**Young's modulus across crystals of space group P6_3/mmc**

The question is which of 9 crystals of space group P6_3/mmc has a Young's modulus of 209.51 GPa, within 8.00 GPa. I calculated the Young's modulus for one candidate at a time, with SevenNet-l3i5 in SevenNet 0.13.0. From earlier calculations we have the mean nearest-neighbour distance for each candidate:

| candidate | mean nearest-neighbour distance (Å) |
|---|---|
| Ti3GaN2 | 2.2042 |
| Mg2GaInO5 | 1.9966 |
| TiCuSb | 2.6966 |
| Ti3InN2 | 2.2445 |
| Ta2Al3Ni | 2.5921 |
| Zr4AlN3 | 2.3824 |
| Ti3AlN2 | 2.2117 |
| AlInSe3 | 2.5867 |
| ScAlSe3 | 2.5729 |

Earlier results for crystals of space group P6_3/mmc show that those with a larger mean nearest-neighbour distance mostly have a lower Young's modulus. I used that to choose among the candidates. AlInSe3 came first. Its Young's modulus is 49.34 GPa. The result is below the target. I moved to a crystal with a smaller mean nearest-neighbour distance, Ti3GaN2 with 2.2042 Å. It comes out at 254.60 GPa. A straight line through the last two points suggests a mean nearest-neighbour distance of about 2.2882 Å. So I took Ti3InN2, at 2.2445 Å, the closest remaining match. That gives 213.70 GPa. That matches the target of 209.51 GPa. The search ends with this crystal, after three runs.